We have 12 crystals that contain aluminium and want one whose effective hole mass is 1.507 mₑ, give or take 0.070 mₑ. We calculate the effective hole mass for one candidate after another with r2SCAN in the unnamed plane-wave code.

We know the band gap of every candidate from earlier calculations. The table shows them.

| candidate | band gap (eV) |
|---|---|
| AlInO3 (P6_3/mmc) | 3.04 |
| YSc2Al2N5 (R3m) | 0.71 |
| Sc2AlInO6 (P-6m2) | 3.02 |
| ScAlN2 (P-6m2) | 2.23 |
| Al2Ga2InSb5 (R3m) | 0.40 |
| ScAlBi2O6 (P-6m2) | 1.61 |
| Al2GaB3As6 (P3m1) | 0.42 |
| ScAl2N3 (P6_3mc) | 3.60 |
| Al2InP3 (P3m1) | 1.59 |
| TiAl2Ru (F-43m) | 0.63 |
| Al3GaO6 (Cm) | 4.76 |
| AlBiO3 (R32) | 1.50 |

Among crystals that contain aluminium, a larger band gap mostly goes with a larger effective hole mass, judging by earlier results. That guides our choice here.

Our first calculation, for Al2GaB3As6, gives an effective hole mass of 0.255 mₑ. Since we're below the target, we try ScAlN2, with its larger band gap of 2.23 eV. It gives 0.401 mₑ. That lands too low. We choose ScAl2N3, which has a larger band gap of 3.60 eV, and get 2.127 mₑ. The linear estimate from our last two results points to a band gap of about 3.11 eV. We take AlInO3, nearest at 3.04 eV, and get 1.485 mₑ. That is the one we want, so we stop the search after four runs.